# Finding which of the crystals that contain antimony reach a wanted effective electron mass

Among 12 crystals that contain antimony, a crystal with an effective electron mass of 0.624 mₑ is sought, with a tolerance of 0.020 mₑ. Each candidate is calculated in turn, using LDA in GPAW 26.7.0. The candidates are listed below together with their band gap. Each value is taken from earlier calculations.

```
candidate           band gap (eV)
ScNbCo2Sb2 (R3m)            0.960
Mg6SbAs3 (Cm)               0.594
Al2SbAs (Pmn2_1)            0.755
NaMgSb (P4/nmm)             0.986
Al3GaSb3As (R3m)            0.330
Ga4SbAsP2 (I-4)             0.721
Al2SbP (P3m1)               0.337
Cs2Cd2Sb2SeS5 (Cm)          1.085
SbAsO4 (I4_1/a)             2.059
Al2InSb2As (Imm2)           0.602
TaSbO5 (Pm)                 1.448
AlGa2SbP2 (I-4m2)           0.554
```

Among crystals that contain antimony, a larger band gap mostly goes with a larger effective electron mass, as earlier results show. The search uses this to choose the next candidate. The first candidate is Cs2Cd2Sb2SeS5. Its effective electron mass comes out as 0.295 mₑ. A result that is too low calls for a larger band gap. The candidate TaSbO5 has 1.448 eV. It yields 0.505 mₑ. Since the result is too low, SbAsO4 is chosen next for its larger band gap of 2.059 eV. It yields 0.619 mₑ. This crystal is therefore the one that was sought.